## The pressure at which SiC (P6_3mc) reaches a given mean nearest-neighbour distance

At which pressure does the mean nearest-neighbour distance of SiC (P6_3mc) reach 1.874 Å, within 0.003 Å? Calculations with PBE in VASP 6.6.1 answer this. Only a discrete set of settings can be examined here, namely 0, 5, 10 and 15 GPa.

At 15 GPa, the starting point, the result is 1.855 Å. It helps here to recall that pressure usually brings the atoms closer together. The value obtained so far is too low, so the next run uses 10 GPa, on the side this indicates, and yields 1.867 Å. Drawing a straight line through the last two results, we expect the target at about 7.1 GPa. The closest setting we can use is 5 GPa. It gives 1.880 Å. Between the results for 5 GPa and 10 GPa, which are neighbours among the available settings, lies the target of 1.874 Å. Neither result falls within the tolerance, so no setting satisfies the search. The nearer is 5 GPa, giving 1.880 Å, and a straight line between the two results would reach the target at about 7.3 GPa.